Using Quantum ESPRESSO 7.5 with LDA, we look for the share of Hf replaced by Zr at which the band gap of Hf3N4 (Fd-3m) comes to 0.787 eV, to within 0.020 eV. Relaxation of the structures had been done with PBEsol ahead of these runs. Runs are possible only at 0, 16.7, 50, 83.3 and 100 %.

The search begins at 16.7 %, with a result of 0.726 eV. Since the value is too low and a single run cannot tell the direction, 83.3 % is tried next, giving 0.516 eV. Since the last step moved away from the target, the next run is at 0 % on the other side, giving 0.794 eV. The target of 0.787 eV is met within the tolerance, and the search is complete after three runs.